Question: which of 10 crystals of space group Im-3 has a lattice parameter a of 7.599 Å, within 0.080 Å? The lattice parameter a is calculated with PET-OMat-S in UPET 0.3.1, one candidate at a time.

The table lists the known mean atomic mass of each candidate.

```
candidate,mean atomic mass (u)
CaCu3Pt4O12,60.2
CaTi4Cu3O12,30.7
LaFe4P12,43.2
CeRu4Sb12,118.0
Al12Mo,32.3
EuRu4Sb12,118.7
CaMn4Cu3O12,32.1
IrP3,71.3
LaOs4As12,105.8
NaNi4Sb12,101.1
```

The choice uses a trend from earlier results for crystals of space group Im-3: where the mean atomic mass is higher, the lattice parameter a is mostly larger.

Starting with LaFe4P12, the calculation gives 7.819 Å. Since the value is too high, the next candidate has a lower mean atomic mass: Al12Mo, with 32.3 u. Result: 7.594 Å. That is the crystal we were looking for, found after two runs.